Screening crystals that contain niobium for density of states near the Fermi level

This entry seeks, among 8 crystals that contain niobium, one with a density of states near the Fermi level of 0.65 states/eV per atom, within 0.02 states/eV per atom. The density of states near the Fermi level is calculated for one candidate at a time with PBE in GPAW. The crystal structures had been relaxed with r2SCAN before these calculations.

For every candidate the mean atomic mass is already available:

| candidate | structure | mean atomic mass (u) |
|---|---|---|
| BaSrHfNbO6 | F-43m | 59.23 |
| TiTaNbMo3 | Cmm2 | 101.60 |
| NbPdW2Si5 | Cm | 78.60 |
| Nb2Al3CuRu4 | Amm2 | 73.46 |
| TiNb2Ru3 | P4/mmm | 89.48 |
| NbN | zinc blende | 53.46 |
| NbSi2 | P6_422 | 49.69 |
| Ta2Nb3P5 | Immm | 79.55 |

Among crystals that contain niobium, a higher mean atomic mass has mostly gone with a higher density of states near the Fermi level in earlier results, and the search uses this to choose.

TiTaNbMo3 comes first. Its density of states near the Fermi level is 0.97 states/eV per atom. Since the result exceeds the target, Ta2Nb3P5 follows, its mean atomic mass being lower at 79.55 u. The result is 0.65 states/eV per atom. Here the crystal that was looked for is found, and no further candidates are needed.